The aim is to find, among 11 crystals that contain sulfur, one whose band gap equals 3.6 eV within 0.1 eV. Candidates are calculated one at a time with PBE0@PBE, using GPAW 26.7.0. All structures used here were relaxed beforehand with PBEsol.

For each candidate, the mean atomic mass is available in advance, as listed below.

| candidate | structure | mean atomic mass (u) |
|---|---|---|
| CsRbPt3S4 | Fmm2 | 103.54 |
| Zn3CdTe2S2 | Cmm2 | 78.48 |
| CsTlP2S6 | Imm2 | 59.16 |
| Ba3MgS4 | Pm-3m | 70.57 |
| La2SO2 | P-3m1 | 68.38 |
| MgCdS2O8 | Amm2 | 27.40 |
| Pb2SeS | P2/m | 131.36 |
| Mg2Zn2Te2SeS | Pm | 68.20 |
| Zn3SeS2 | Imm2 | 56.54 |
| Zn3Cd3SeS5 | Cm | 64.39 |
| Cd3HgSeS3 | P3m1 | 89.12 |

For crystals that contain sulfur, earlier results indicate that the band gap is mostly smaller where the mean atomic mass is higher. This trend guides the search.

The calculation begins with CsRbPt3S4 and yields 3.3 eV. Since the result falls short of the target, the next candidate has a lower mean atomic mass. This is Cd3HgSeS3 (89.12 u), which gives 1.9 eV. The value for Cd3HgSeS3 lies further from the target than expected from the mean atomic mass. This shows that the mean atomic mass is not all that counts. The search proceeds. To raise the result, we select CsTlP2S6, with a lower mean atomic mass of 59.16 u. Its value is 3.5 eV. CsTlP2S6 meets the target with 3.5 eV, after three runs.